Among 12 crystals of four elements, the goal is an effective electron mass of 2.80 mₑ, within 0.02 mₑ. Candidates are calculated individually with mBJ using VASP. All structures used here come from an earlier relaxation with PBEsol. The band gap values below come from earlier calculations, one for each candidate.

| candidate | band gap (eV) |
|---|---|
| Si2Ge3PbN8 (C2) | 2.315 |
| Rb2GaInSe4 (I-42m) | 2.951 |
| TiSiSn2O8 (I-4m2) | 3.860 |
| Li2TaNbO6 (P4/m) | 3.107 |
| ScGaCu2O4 (C2/m) | 1.750 |
| Mg2Zn3HgO6 (C2) | 2.084 |
| ZrHf4SnO12 (I222) | 6.179 |
| Na2NbBiO6 (R-3) | 1.754 |
| ScGa2InO6 (P-3m1) | 4.183 |
| Mg2SeSO8 (Amm2) | 6.032 |
| B3SbAsP (P3m1) | 0.909 |
| ZnCd3Te2Se2 (Pm) | 1.656 |

In crystals of four elements, the band gap and effective electron mass have tended to move together in earlier results: a larger band gap mostly means a larger effective electron mass. That guides the search.

1. The first candidate, Mg2SeSO8, gives 0.91 mₑ.
2. Too low, so the next choice is ZrHf4SnO12, whose band gap is larger at 6.179 eV. The result is 2.80 mₑ.

This crystal matches the target within tolerance, which ends the search.